Task: find the thickness of a hydrogen-capped film with (311) faces at which the band gap of Ge (diamond) reaches 1.42 eV, within 0.07 eV. Calculations use PBE in GPAW 26.7.0. Runs are possible at 3.5, 5.2, 7 and 8.7 Å only.

First run, at 5.2 Å: 1.80 eV. Above target. We try 7 Å to learn which way to move. It gives 1.40 eV. The result is close enough to 1.42 eV. The search ends here, after two runs.